Which of 12 films that contain indium has an ionisation energy of 5.43 eV, to within 0.04 eV? The ionisation energy is obtained candidate by candidate from HSE06 calculations in VASP 6.6.1. The geometries used here come from an earlier relaxation with PBE.

Each candidate's band gap has been determined in earlier calculations. The values are as follows.

| candidate | crystal structure | film | band gap (eV) |
|---|---|---|---|
| AlInCu2O4(010) | C2/m | 7.7 Å | 1.3 |
| In2SbP(11-20) | P3m1 | 4.4 Å | 2.3 |
| AlIn2P3(11-20) | P3m1 | 6.2 Å | 1.4 |
| InCuSe2(100) | Pmn2_1 | 6.2 Å | 1.4 |
| GaInSb2(11-20) | P3m1 | 6.8 Å | 1.1 |
| In2CS(11-20) | R3m | 7.7 Å | 1.2 |
| ScInN2(11-20) | R-3m | 9.9 Å | 1.3 |
| Al2InAs2P(100) | Imm2 | 6.1 Å | 1.0 |
| GaIn2As3(11-20) | P3m1 | 6.4 Å | 1.1 |
| AlInCdO4(11-20) | R3m | 6.7 Å | 2.6 |
| In2BiSb(11-20) | – | 7 Å, Bi at the surface | 0.7 |
| AlInBiSb(11-20) | R3m | 9.2 Å | 1.1 |

For films that contain indium, previous results show a higher ionisation energy in most cases where the band gap is larger. This relation directs the search. For the first candidate, AlInBiSb(11-20), the calculation gives 4.80 eV. The value lies below the target. The search therefore moves to AlIn2P3(11-20), with a larger band gap of 1.4 eV, and obtains 5.86 eV. This is too high, so a crystal with a smaller band gap is taken next: AlInCu2O4(010), whose band gap is 1.3 eV. It gives 5.41 eV. This crystal thus meets the target of 5.43 eV within the tolerance and ends the search after three runs.